This section describes how I searched 9 crystals of 5 elements for a formation energy of -0.41 eV/atom (within 0.02 eV/atom), computing the formation energy for each candidate in turn with PBE+D3(BJ) in GPAW 26.7.0. I used the already known mean atomic masses of the candidates, collected in the following table.

| candidate | mean atomic mass (u) |
|---|---|
| SbAsSeSI2 (Pm) | 93.6 |
| InBi2SbTe3Se3 (Cm) | 127.4 |
| Ga6In6Te5SeS6 (P31m) | 84.0 |
| BiSb3TeSe2S3 (Cm) | 95.6 |
| Sb4As4Te6Se5S (P-1) | 99.0 |
| NbReWSnS8 (Pmm2) | 69.8 |
| BaSrH3NO6 (P-6) | 28.2 |
| AlGaIn2Se2S2 (Pm) | 68.6 |
| BiSb3Te2Se2S2 (Cm) | 105.2 |

To choose among the candidates, I relied on earlier results for crystals of 5 elements: in these, the formation energy is mostly higher where the mean atomic mass is higher. The first candidate is AlGaIn2Se2S2, whose formation energy comes out as -0.62 eV/atom. To raise the result, I turned to Ga6In6Te5SeS6, which has a higher mean atomic mass of 84.0 u. Its result is -0.41 eV/atom. With this result, the crystal meets the target value -0.41 eV/atom, and no further candidates were needed.